To find the pressure that brings the lattice parameter c of As2H2C9S2Cl2 (P-1) to 9.862 Å within 0.002 Å, a series of r2SCAN+D3(BJ)-ATM calculations was run in the unnamed code. Calculations are, however, available only at 0, 0.5, 1 and 2 GPa, so the answer must be drawn from these settings alone.

We begin at 0.5 GPa, which gives 9.872 Å.

2 GPa is the setting taken next. The reasoning is straightforward: the value is at present too high, and pressure usually shortens the lattice parameters. At 2 GPa the calculation gives 9.856 Å.

On a linear estimate, the target should be met at approximately 1.44 GPa. The closest setting on offer is 1 GPa, and there the result is 9.861 Å.

The target of 9.862 Å is thereby met to within the tolerance, and the search stops here.